This search looks for the strain along [110] under uniaxial stress at which the volume per atom of ZrSO (P4/nmm) comes to 13.323 Å³, to within 0.010 Å³. PBEsol calculations, run in the unnamed code. Runs are possible only at -3, -2, -1 and 0 %.

The first calculation, at 0 %, returns 13.423 Å³. As stretching a crystal usually gives it more volume, a value that is too high calls for a step toward -2 %. That run gives 13.293 Å³. Next setting -1 %, between -2 % and 0 %. Result: 13.358 Å³. -2 % and -1 % are adjacent settings whose results enclose 13.323 Å³. Neither is within tolerance, so the search stops without a match. -2 % is nearer, at 13.293 Å³. By linear interpolation the target would be reached at about -1.5 %.

The table below lists every run from this entry in order of execution.

```
strain (%)  volume per atom (Å³)
0                         13.423
-2                        13.293
-1                        13.358
```